# Pressure needed for the target Young's modulus of Ti3Al (P6_3/mmc)

At which pressure does the Young's modulus of Ti3Al (P6_3/mmc) come to 164.69 GPa, within 0.60 GPa? We answer this with PBEsol calculations in VASP 6.6.1. Calculations can be run at 0, 1.5, 3 and 4.5 GPa and at no other settings.

Run 1 at 1.5 GPa gives 160.14 GPa. The value is too low, but a single run cannot tell which way to move. At 0 GPa we get 155.77 GPa.

A linear estimate from the last two runs puts the target near 3.1 GPa. We run at 3 GPa, the closest available setting, and get 164.63 GPa. The target, 164.69 GPa, is met within tolerance. Search complete.

All runs described above, in the order made:

| pressure (GPa) | Young's modulus (GPa) |
|---|---|
| 1.5 | 160.14 |
| 0 | 155.77 |
| 3 | 164.63 |